A series of rigid-ion Morse calculations in LAMMPS was undertaken to establish the biaxial strain in the (100) plane at which the mean nearest-neighbour distance of Mg6ZnO7 (C2/m) lies within 0.0010 Å of 2.1082 Å. Runs are possible at -1, -0.5, 0, +0.5 and +1 % and at no other settings.

The initial run was made at -0.5 % and produced 2.1018 Å. Because stretching a crystal usually moves its atoms apart, a value that is too low indicates which side of the range to pursue. The run at +0.5 % was chosen on that basis and yields 2.1128 Å. On a straight-line estimate through the last two results, the target lies at about +0.08 %. The next run was therefore made at 0 %, the nearest possible setting, and gave 2.1079 Å. This value agrees with the target of 2.1082 Å within the tolerance, and the search ends here.